Aim: among 9 crystals that contain calcium, find one with an elastic constant C33 of 213.4 GPa, within 9.0 GPa. Candidates are calculated one by one with MACE-MPA-0 in MACE.

From earlier calculations, the candidates have the following values of formation energy.

```
candidate	structure	formation energy (eV/atom)
Ca2ZrHfO6	P4/mmm	-3.3133
CaZrNi6Si4	P6/mmm	-0.6177
CaTiTeO2	P3m1	-2.3341
Ca3BiAs2P	P-6m2	-0.5514
Ca8ZnSnO10	R-3m	-2.6996
CaPbSb4O12	P-31m	-1.8515
CaScSi	P4/nmm	-0.5071
CaZrSb2	R-3m	-0.8074
K2Ca2BiAs	P4mm	-0.7700
```

Among crystals that contain calcium, a higher formation energy has mostly gone with a lower elastic constant C33 in earlier results. The search uses this as a guide, within crystals that contain calcium.

For K2Ca2BiAs, the first candidate, the elastic constant C33 is 37.2 GPa. Since the value is too low, Ca8ZnSnO10 is chosen for its lower formation energy of −2.6996 eV/atom. Its result is 211.6 GPa. The crystal matches the target of 213.4 GPa, so no further crystals need checking.